Biaxial strain in the (0001) plane required for a target band gap in GeSiC2 (P-6m2)

For GeSiC2 (P-6m2), the biaxial strain in the (0001) plane giving a band gap of 1.653 eV, within 0.010 eV, was sought. The runs used r2SCAN+rVV10 in VASP. Runs were available for -0.75, 0, +0.75 and +1.5 %, and only for these.

The search began at 0 %, which gave 1.722 eV. Since the result was too high and a single run gave no direction, a second run followed at -0.75 %. The result was 1.794 eV. Taking a straight line through the previous two runs, the target lay at about +0.72 %. +0.75 % was the nearest setting available and gave 1.652 eV. The search ended here, since the result was within the tolerance.